### ZnHgTeS (R3m): determination of the pressure required for a specified maximum zone-centre phonon frequency without LO shift

At what pressure does ZnHgTeS (R3m) have a maximum zone-centre phonon frequency without LO shift of 326.59 cm⁻¹, within 3.00 cm⁻¹? This is determined by calculation, using PBE in VASP. Runs are limited to 0, 2, 4, 6 and 8 GPa, and no intermediate settings are available.

A first calculation at 2 GPa yields 288.94 cm⁻¹. The value is below the target. With only one point the direction is unknown, so we tried 0 GPa, which gives 273.50 cm⁻¹.

On a linear estimate the target lies at roughly 6.9 GPa, so the next run was at 6 GPa. It gives 315.58 cm⁻¹. The last two runs, joined by a straight line, point to about 7.6 GPa. The run at 8 GPa, the nearest available, gives 327.28 cm⁻¹. This is within tolerance of the target, so the search ends after four runs.

All calculations referred to above are set out below in the order performed.

| pressure (GPa) | max. phonon at Γ, no LO shift (cm⁻¹) |
|---|---|
| 2 | 288.94 |
| 0 | 273.50 |
| 6 | 315.58 |
| 8 | 327.28 |